# Locating a required shear modulus among crystals that contain lanthanum

This experiment searches 11 crystals that contain lanthanum for a shear modulus of 67.86 GPa, with a tolerance of 2.00 GPa. The shear modulus of each candidate is obtained separately with SevenNet-0+D3(BJ) in SevenNet. The formation energy of each candidate is known from earlier calculations and is listed below.

| candidate | formation energy (eV/atom) |
|---|---|
| Li6LaYAs4 (P2/m) | -1.072 |
| LaNdO3 (P3m1) | -3.506 |
| KLaTi2O6 (Amm2) | -3.179 |
| La2LuTaO7 (Cmmm) | -3.397 |
| LaYZr2O7 (Imma) | -3.530 |
| Li6LaYSb4 (P2/m) | -0.898 |
| LaBiI2O2 (P4mm) | -2.118 |
| KLaZr2O6 (P4/mmm) | -3.243 |
| LiLa4GaO8 (C2/m) | -3.122 |
| La3GdPt4Bi4 (P-43m) | -1.019 |
| KLaSn2O6 (Amm2) | -2.261 |

Among crystals that contain lanthanum, earlier calculations indicate that a higher formation energy usually goes with a lower shear modulus, and the search is guided accordingly.

1. The first candidate is LaBiI2O2, and its shear modulus comes out at 17.76 GPa.
2. Too low. Moving to a lower formation energy, the search takes LaYZr2O7, whose formation energy is -3.530 eV/atom, and obtains 78.18 GPa.
3. The last two results, taken on a straight line, point to a formation energy of about -3.289 eV/atom. The next candidate is therefore KLaZr2O6 (-3.243 eV/atom), giving 78.70 GPa.
4. For KLaZr2O6 the value moved in the wrong direction. The formation energy is thus not the only factor, and further candidates are calculated. Since the value lies above the target, LiLa4GaO8 is chosen for its higher formation energy of -3.122 eV/atom. Its result is 59.05 GPa.
5. Since the value lies below the target, KLaTi2O6 is chosen for its lower formation energy of -3.179 eV/atom. Its result is 69.22 GPa.

This crystal is therefore the one sought, and no further candidates are examined.